## Tuning the lattice parameter a of GeSnO2 (P4/nmm) by pressure

The question is which pressure brings the lattice parameter a of GeSnO2 (P4/nmm) to 3.7091 Å, within 0.0040 Å. Each run uses rev-vdW-DF2 in VASP 6.6.1. Only the settings 0, 2, 4 and 8 GPa are available for runs.

Starting at 0 GPa gives 3.7298 Å. The current value is too high. As pressure usually shortens the lattice parameters, the search steps to 2 GPa and obtains 3.7083 Å. The result lies within tolerance, and the search is complete after two runs.